## Screening crystals that contain phosphorus for a chosen density

The task is to find which of 13 crystals that contain phosphorus reaches a density of 3.996 g/cm³ ±0.100 g/cm³. Candidates are run one by one with PET-OMAD-S in UPET 0.3.1.

Each candidate's mean atomic mass is known in advance:

| candidate | structure | mean atomic mass (u) |
|---|---|---|
| Al3GaIn2As3P3 | Cm | 58 |
| In2B2Sb3P | P3m1 | 81 |
| Cd3Cu3P4 | P-43m | 65 |
| Cd3AsP | Pmm2 | 89 |
| GaInP2 | R-3m | 62 |
| Al2GaP2N | I-4m2 | 33 |
| In5Sb2P3 | R3m | 91 |
| Al2Ga2PN3 | Pmm2 | 33 |
| Ta3W3B2P2 | Amm2 | 118 |
| GaIn3P4 | P-4m2 | 67 |
| Al3SbPN | Cm | 41 |
| CaAuP | half-Heusler | 89 |
| Y2AlP3 | P-6m2 | 50 |

Going by past results for crystals that contain phosphorus, those with a higher mean atomic mass mostly show a higher density, and the candidate is chosen accordingly. First candidate Al3SbPN, result 3.739 g/cm³. As the value fell short of the target, Y2AlP3, whose mean atomic mass is higher at 50 u, was calculated next and gave 4.048 g/cm³. So this one matches 3.996 g/cm³, and the search ends here.